Choice of the share of Sc replaced by Al for a given mean nearest-neighbour distance of YSc4N5 (C2/m)

We search for the share of Sc replaced by Al that brings the mean nearest-neighbour distance of YSc4N5 (C2/m) to 2.1164 Å ± 0.0100 Å. All runs use PET-OMat-S in UPET. The choice of setting is limited to 0, 25, 50, 75 and 100 %.

The search begins at 100 %, which gives 2.0192 Å. The search started at an end of the range. That result is too low. The remaining settings all lie on one side. We run 75 % next and obtain 2.0745 Å.

From a straight line through the last two points, the target lies at about 56 %. The run at 50 % gives 2.1409 Å. The target of 2.1164 Å lies between the results for 50 % and 75 %, which are neighbouring settings. Neither result is within the tolerance. The closest is 50 %, with 2.1409 Å. A straight line between the two results reaches the target at about 59 %.

All runs described above are listed here in order.

| share replaced (%) | mean nearest-neighbour distance (Å) |
|---|---|
| 100 | 2.0192 |
| 75 | 2.0745 |
| 50 | 2.1409 |